The task is to find the share of In replaced by Al at which SrIn2S4 (Cccm) has a band gap of 3.36 eV, within 0.20 eV. The runs use PBE in VASP. The set of possible settings is fixed. It consists of 0, 25, 50, 75 and 100 %.

First run: 75 %, giving 3.05 eV. This is too low. One run does not show the direction. A second run at 25 % gives 2.40 eV. Draw a straight line through the last two results. It meets the target at roughly 99 %. Next run: 100 %, giving 3.90 eV. No setting reaches 3.36 eV within the tolerance. The two neighbouring settings 75 % and 100 % give results on either side of it. Of these, 75 % is closer, with 3.05 eV. Drawing a straight line between the results gives roughly 84 %.